**Finding the strain along [001] under uniaxial stress at which GaInN2 (P-4m2) reaches a target minimum direct gap**

The aim of this numerical experiment is to find the strain along [001] under uniaxial stress at which the minimum direct gap of GaInN2 (P-4m2) reaches 0.33 eV, within 0.01 eV, using PBE calculations in FLEUR. The geometries entering the calculations had been obtained earlier by relaxation with PBEsol. Only the settings -2.4, -1.2, 0, +1.2 and +2.4 % are admissible in the runs, which means that the search proceeds over these values alone.

A first calculation at −2.4 % gives a value of 0.43 eV. With the first run placed at the outermost setting and its result above the target, every remaining candidate lies on one side. The next step is 0 %, and it gives 0.37 eV. Drawing a straight line through the two most recent results, we estimate that the target is reached near +1.6 %. We therefore run at +1.2 %, the closest available setting, and obtain 0.33 eV. The target of 0.33 eV is thus met within the tolerance, which concludes the search.

Below, the runs are listed one by one in the order in which they were made.

```
strain (%)  minimum direct gap (eV)
−2.4                           0.43
0                              0.37
1.2                            0.33
```